Which pressure gives Al12CuIr3 (Pmm2) the lattice parameter b we want

What pressure puts the lattice parameter b of Al12CuIr3 (Pmm2) at 7.6950 Å? Within 0.0090 Å is good enough. We try settings one by one with PET-OMat-S in UPET 0.3.1. Runs are possible at 0, 2.5, 5 and 10 GPa. That's the full list.

Let's begin at 0 GPa. We get 7.7975 Å. Right now we are too high. Here is the physics: pressure usually shortens the lattice parameters. That points to 2.5 GPa. The result is 7.7454 Å. Draw a straight line through the last two runs. It hits the target at about 4.9 GPa. The nearest setting we can use is 5 GPa. There we get 7.6982 Å. This one is within the tolerance. So we are finished. It took three runs.